Finding the strain along [1-100] under uniaxial stress that gives Ge9Sn (R3m) a target volume per atom

For Ge9Sn (R3m), the strain along [1-100] under uniaxial stress giving a volume per atom of 24.02 Å³ within 0.02 Å³ is sought through PBEsol calculations in the unnamed plane-wave code. Runs are available at -3.6, -2.4, -1.2 and 0 % and at no intermediate values.

At -1.2 %, the initial calculation yields 23.88 Å³.

At this stage the result is too low. It is known that stretching a crystal usually gives it more volume. The search therefore moves to 0 %, which yields 24.02 Å³.

Agreement with the target of 24.02 Å³ is within the tolerance, which concludes the search after two runs.